**On the strain along [010] under uniaxial stress required for a given volume per atom in HfS3 (P2_1/m)**

The aim is to find the strain along [010] under uniaxial stress at which HfS3 (P2_1/m) has a volume per atom of 20.36 Å³, to within 0.01 Å³. Calculations were carried out with rev-vdW-DF2 in Quantum ESPRESSO 7.5. Results can be obtained at -0.5, 0, +0.5 and +1 %, but not at intermediate or further settings.

At 0 %, the initial calculation yields 20.42 Å³. So far the value is too high. It is known that stretching a crystal usually gives it more volume. The search therefore continues with −0.5 %, and the result is 20.36 Å³. This result is close enough to the target, within the stated tolerance, and the search ends at this point.